**Finding the biaxial strain in the (001) plane that gives MgGe2SnN4 (Cm) the wanted mean nearest-neighbour distance**

Let's find which biaxial strain in the (001) plane brings the mean nearest-neighbour distance of MgGe2SnN4 (Cm) to 1.910 Å, within 0.001 Å. The calculations use PET-MAD-S 1.6+D3(BJ) in UPET. The set of possible runs is limited to -2.4, -1.2, 0, +1.2 and +2.4 %.

So first we try 0 %. That gives 1.900 Å.
The value so far is too low. We know that stretching a crystal usually moves its atoms apart, so the next setting should lie on the side that corrects this. That points to +1.2 %, which gives 1.906 Å.
A straight line through the last two results hits the target at roughly +2.0 %. The nearest setting to that is +2.4 %, which gives 1.910 Å.
This result is within the tolerance, which ends the search.